For V (bcc), I searched for the share of V replaced by W that brings the mean nearest-neighbour distance to 2.6369 Å ± 0.0090 Å. All runs used PBEsol in VASP 6.6.1. Calculations can be carried out at 0, 25, 50, 75 and 100 % and at no other setting.

At 75 %, the first result was 2.6919 Å. With the value too high and only one run done, I chose 100 % as a probe. It gave 2.7332 Å. The linear estimate from the two latest runs is 42 %. Taking the nearest setting, 50 %, I obtained 2.6409 Å. The result lies within the tolerance of the target, so no further runs are needed.